The task is to find, among 11 crystals of space group Cm that contain antimony, a crystal whose mean nearest-neighbour distance is 2.867 Å, within 0.020 Å. Each candidate is calculated in turn with PBE+D3 as implemented in CP2K 2026.2.

The following table gives the mean atomic mass, which is known for all candidates.

```
candidate	mean atomic mass (u)
Al3InSb2AsP	68.1
Al2SbAs2P	59.4
Ga6Sb5As	91.8
Sb4Te3Se2S	106.0
Ga4SbAs2P	72.7
BiSbS3	85.4
Bi2Sb2Se3S3	99.5
GaIn4Sb3P2	95.6
Al3In5Sb4As2P2	84.6
Cd4B3SbO10	42.4
Al5In3Sb4As2P2	73.6
```

Among crystals of space group Cm that contain antimony, a higher mean atomic mass has mostly gone together with a larger mean nearest-neighbour distance in earlier results, and the choice of candidates is guided by this.

1. A first calculation for Ga6Sb5As yields 2.614 Å.
2. This is too low, so a crystal with a higher mean atomic mass comes next: Sb4Te3Se2S, whose mean atomic mass is 106.0 u. It gives 2.926 Å.
3. A straight line through the last two results puts the target at a mean atomic mass of about 103.3 u. Of the crystals left, Bi2Sb2Se3S3 comes nearest, with 99.5 u, and gives 2.802 Å.

The search ends here without a match for the target of 2.867 Å. The results obtained so far, read alongside the guiding rule, indicate that the wanted crystal should have a mean atomic mass between 99.5 u and 106.0 u. No candidate that remains untried has a mean atomic mass in this interval. Of the crystals computed, Sb4Te3Se2S came closest, with a value of 2.926 Å.